Question: which of 14 crystals that contain copper has a density of 11.016 g/cm³, within 0.200 g/cm³? We calculate the density one candidate at a time, using MACE-MPA-0 in MACE 0.3.16.

We list the mean atomic mass of each candidate, which is already known.

| candidate | structure | mean atomic mass (u) |
|---|---|---|
| CoCu2 | C2/m | 62 |
| SrCa2Cu3O6 | Cmmm | 38 |
| AlCuRh | P3m1 | 64 |
| Sc4Al3Cu | Im-3m | 41 |
| TiCu4S4 | I-42m | 48 |
| BaCu2GeO4 | P-3m1 | 50 |
| CuSbS2 | R3m | 62 |
| CaCu3Os4O12 | Im-3 | 59 |
| Cu6PtRh | P-6m2 | 85 |
| LiCuIr2O6 | R3 | 55 |
| BaCuO2 | Cmmm | 58 |
| Cu4Mo | I4/m | 70 |
| Ba2CuSb2O6 | I4/mmm | 62 |
| Al2Cu | I4/mcm | 39 |

For crystals that contain copper, earlier results link mean atomic mass and density. A higher mean atomic mass usually means a higher density. The choice follows that link.

1. For Al2Cu, the first candidate, we get 4.360 g/cm³.
2. This is too low. So we pick a crystal with a higher mean atomic mass: Cu4Mo, at 70 u. It gives 9.073 g/cm³.
3. A linear estimate from the last two points suggests a mean atomic mass near 83 u. The closest remaining crystal is Cu6PtRh, at 85 u. The result is 11.020 g/cm³.

This crystal meets the target of 11.016 g/cm³ within the tolerance. We stop here, after three runs.